For ZnSiP2 (chalcopyrite), the uniaxial strain along z is varied until the energy above the undeformed crystal comes to 7.5 meV/atom within 0.3 meV/atom, with each run calculated by PBE in the unnamed plane-wave code. At present, the calculations can be carried out at -3, -2.25, -1.5 and -0.75 % only.

Starting at -1.5 %, the calculation gives 1.8 meV/atom.

At present the value is too low. Physics tells us that the energy rises as the crystal is deformed further, so -2.25 % comes next. Its result is 4.1 meV/atom.

Not far enough yet. Continuing in the same direction to -3 % gives 7.4 meV/atom.

This lies within the tolerance, so the search ends here.